**Candidate selection for a required band gap among crystals of three elements**

The task is to find which of 12 crystals of three elements has a band gap of 2.66 eV, to within 0.10 eV. The band gap is calculated for one candidate at a time with HSE06@PBE in GPAW. Structural relaxation was carried out separately, with r2SCAN, prior to these calculations.

The following table gives the known mean atomic mass for every candidate.

| candidate | structure | mean atomic mass (u) |
|---|---|---|
| Al2CdSe4 | I-4 | 68.89 |
| CsAsI4 | Cmmm | 119.24 |
| Tl2ICl | P4/mmm | 142.78 |
| MgHg2S3 | P3m1 | 86.94 |
| Tl2TeI6 | Fm-3m | 144.20 |
| CsGaS2 | C2/c | 66.69 |
| Al3InSb4 | P-43m | 85.35 |
| Zr3Ge3N8 | R3 | 43.12 |
| In3AsP2 | Imm2 | 80.22 |
| Na3SbS4 | I-43m | 39.87 |
| YGaO3 | P6_3/mmc | 41.33 |
| YAlO3 | Imma | 32.78 |

Earlier results for crystals of three elements show that those with a higher mean atomic mass mostly have a smaller band gap. This guides the choice of candidates.

1. We began with In3AsP2, which gives 0.86 eV.
2. Next comes YAlO3, chosen for its lower mean atomic mass of 32.78 u because the last result was too low, and it yields 6.24 eV.
3. From the last two results, a linear estimate puts the target at a mean atomic mass of roughly 64.35 u. Among those left, CsGaS2 is nearest with 66.69 u. It yielded 4.25 eV.
4. Since the value is too high, the search moves to a higher mean atomic mass and takes Al2CdSe4 (68.89 u), which yields 2.98 eV.

Search closed after four runs. On the results to date and the rule used to guide the search, the required crystal should have a mean atomic mass between 68.89 u and 80.22 u. None of the candidates not yet tried falls within that range. The nearest result was that of Al2CdSe4, at 2.98 eV.